# Selecting among crystals of space group Imm2 by maximum zone-centre phonon frequency without LO shift

There are 13 crystals of space group Imm2 to choose from. We look for one with a maximum zone-centre phonon frequency without LO shift of 639 cm⁻¹, within 10 cm⁻¹, calculating one candidate at a time with PET-MAD-S 1.6 in UPET.

For each candidate, the mean nearest-neighbour distance is already known from previous calculations. The table below shows these values.

| candidate | mean nearest-neighbour distance (Å) |
|---|---|
| Ga2InAsP2 | 2.4234 |
| Al5As3P2 | 2.4051 |
| Hf2Ti3SiCN3 | 2.1560 |
| Al5As4P | 2.4270 |
| Ga5As4P | 2.4197 |
| Be4HgSe4S | 2.2560 |
| Al2GaP3 | 2.3667 |
| Al2GaSb2As | 2.5389 |
| Al2BAsP2 | 2.2340 |
| GaIn4Sb3As2 | 2.6361 |
| Si4GeC | 2.1680 |
| In5As4P | 2.6092 |
| HfTiNbN3 | 2.1709 |

Among crystals of space group Imm2, a larger mean nearest-neighbour distance has in earlier results mostly gone together with a lower maximum zone-centre phonon frequency without LO shift. The search draws on this tendency.

1. For Si4GeC, the first candidate, the calculation yields 615 cm⁻¹.
2. Too low a result points to a crystal with a smaller mean nearest-neighbour distance. The choice is Hf2Ti3SiCN3, with 2.1560 Å. It yields 642 cm⁻¹.

This lies within the tolerance. This crystal is the one that was sought.